The goal is a density of 3.32 g/cm³, within 0.20 g/cm³, and the candidates are 12 crystals that contain scandium. Calculations with optB88-vdW in SIESTA 5.4.2 are done for one candidate at a time.

The known mean atomic mass of all candidates is listed below.

\begin{tabular}{lrr}
\hline
candidate & structure & mean atomic mass (u) \\
\hline
ScSbTeSe2 & R3m & 90.45 \\
ScAgF4 & R-3m & 38.14 \\
Sc3AlN4 & Imm2 & 27.23 \\
La3ScO6 & R3 & 55.77 \\
ScAsO4 & I4\_1/amd & 30.65 \\
ScV2IN2 & P-6m2 & 50.29 \\
ScSiO & R-3m & 29.68 \\
BaScAlB2O7 & R3 & 28.57 \\
ScAuO2 & P6\_3/mmc & 68.48 \\
ScZn2PN4 & I-4 & 32.84 \\
ScRhTe & half-Heusler & 91.82 \\
Sc2AlInN4 & Cmmm & 35.97 \\
\hline
\end{tabular}

For crystals that contain scandium, earlier results indicate that the density is mostly higher where the mean atomic mass is higher. The choice of candidates follows this trend. The first candidate is BaScAlB2O7, and its density comes out at 2.90 g/cm³. The result is below the target. We therefore move to a crystal with a higher mean atomic mass, namely Sc2AlInN4 (35.97 u), which gives 5.30 g/cm³. A linear estimate puts the target at a mean atomic mass of about 29.86 u. Of the remaining crystals, ScSiO comes closest with 29.68 u, and its calculation gives 3.31 g/cm³. This is the crystal the search was looking for.